Which of 16 crystals that contain nitrogen reaches a band gap of 1.487 eV, within 0.200 eV? We answer by computing candidates in turn with G0W0@PBE in VASP. The crystal structures were relaxed beforehand with PBEsol.

For guidance, the known mean atomic mass of each candidate appears below.

| candidate | structure | mean atomic mass (u) |
|---|---|---|
| AlB3N4 | Pm | 14 |
| Y3AlN4 | P-43m | 44 |
| B2AsN | Cm | 28 |
| GaInN2 | R-3m | 53 |
| ScAlN2 | R3m | 25 |
| ZnSiN2 | R3m | 30 |
| KNO2 | Imm2 | 21 |
| AgNO3 | R-3c | 34 |
| ZrBN2Cl | I-4m2 | 33 |
| ZrNF | P4/nmm | 41 |
| Ga2InN3 | I-4m2 | 49 |
| KCNO | R3m | 20 |
| AlGaInN3 | P2_1 | 42 |
| ScBN2 | P-4m2 | 21 |
| BN | zinc blende | 12 |
| Sr2BBrN2 | R-3m | 49 |

In earlier results for crystals that contain nitrogen, a higher mean atomic mass usually accompanies a smaller band gap. Candidates are chosen with this in mind.

The search begins with ScBN2. Its band gap is 1.755 eV. Since the value is above the target, we try ScAlN2, with a higher mean atomic mass of 25 u. This gives 4.110 eV. ScAlN2 does not follow the trend. Its result moves away from the target, so the mean atomic mass is not the sole guide. The search goes on. Since the value is above the target, we try AlGaInN3, with a higher mean atomic mass of 42 u. This gives 2.638 eV. The result is too high. We therefore pick a crystal with a higher mean atomic mass: Ga2InN3, at 49 u. It gives 1.449 eV. With this result inside the tolerance, the search identifies this crystal and stops.